# Searching films with (11-20) faces for a target surface energy

Using EAM in LAMMPS 22 Jul 2025, we calculate the surface energy of 15 films with (11-20) faces one by one until one reaches 1.421 J/m², within 0.040 J/m². Earlier calculations give the mean nearest-neighbour distance for every candidate, as listed below.

| candidate | crystal structure | film | mean nearest-neighbour distance (Å) |
|---|---|---|---|
| FeMo2(11-20) | CdI2 type | 8.7 Å | 2.5967 |
| TaCo2Cu(11-20) | P3m1 | 4.0 Å | 2.4808 |
| FeNiCu(11-20) | P3m1 | 5.0 Å | 2.4606 |
| TiAl(11-20) | WC type | 10.1 Å | 2.7810 |
| Cu(11-20) | hcp | 7.7 Å | 2.5170 |
| AuPd(11-20) | R-3m | 8.4 Å | 2.7014 |
| Ag(11-20) | hcp | 8.6 Å | 2.8226 |
| Ag3Au(11-20) | R-3m | 5.8 Å | 2.7612 |
| FeCoNi(11-20) | P3m1 | 4.9 Å | 2.4548 |
| W6Mo(11-20) | R-3 | 6.0 Å | 2.6810 |
| AgAu(11-20) | WC type | 5.7 Å | 2.7336 |
| Ni2Pd(11-20) | P-3m1 | 6.5 Å | 2.4896 |
| AlCoCu(11-20) | P3m1 | 6.7 Å | 2.5206 |
| CuAg(11-20) | R-3m | 4.1 Å | 2.6164 |
| AlCu(11-20) | R-3m | 6.9 Å | 2.5694 |

For films with (11-20) faces, previous results suggest a simple guide: where the mean nearest-neighbour distance is larger, the surface energy is mostly lower. The candidates are picked with this in mind.

The first candidate is Ag(11-20), with a surface energy of 1.010 J/m². Since the result lies below the target, we turn to a crystal with a smaller mean nearest-neighbour distance. This is AuPd(11-20), at 2.7014 Å, and it gives 1.429 J/m². With this result the search is complete, and this is the crystal that was looked for.